## Selecting one of the crystals that contain indium by its effective hole mass

One at a time, candidates from 11 crystals that contain indium are calculated with PBE in SIESTA, until one shows an effective hole mass of 0.309 mₑ within 0.070 mₑ. Before these calculations, the structures were relaxed with a different method, r2SCAN. The following values of band gap come from earlier calculations on the candidates.

| candidate | structure | band gap (eV) |
|---|---|---|
| In2HgSe4 | I-4 | 0.8 |
| Ba2TaInO6 | P4/mmm | 0.8 |
| Ga3InHg2Se8 | C2 | 1.0 |
| Sc3AlInN5 | Cmcm | 0.5 |
| ScInSi2O7 | C2 | 3.6 |
| Sc4InN5 | C2/m | 0.7 |
| ScInO3 | R-3c | 2.1 |
| ScIn2BN4 | P3m1 | 0.8 |
| AlInO3 | R-3c | 2.2 |
| Al5InSb5As | Cm | 0.7 |
| InAlN2 | P3m1 | 0.5 |

Earlier results for crystals that contain indium show that those with a larger band gap mostly have a larger effective hole mass. This guides the choice of the next candidate.

The search starts with ScInSi2O7, whose effective hole mass comes out as 2.574 mₑ. The result is above the target. The next candidate, In2HgSe4, has a smaller band gap of 0.8 eV and gives 0.235 mₑ. The value falls short of the target. Next is Ga3InHg2Se8, which has a larger band gap (1.0 eV), and it gives 0.266 mₑ. Since the value is within the tolerance, this crystal is the answer, and no further crystals need to be checked.